The question is which number of layers gives SnO (P4/nmm) an ionisation energy of 4.3 eV, within a tolerance of 0.1 eV. Each step is a calculation with PBE+D3(BJ), carried out in VASP. Because runs can only be performed at 1, 2, 3 and 5 layers, the question comes down to choosing among these settings.

At 1 layer, the opening run comes out at 5.4 eV.

The search began at the edge of the range, where the result turned out too high. That narrowed the options to settings on one side only, and the following run, with 3 layers, gives 4.3 eV. This result is close enough to the target of 4.3 eV, and the search stops.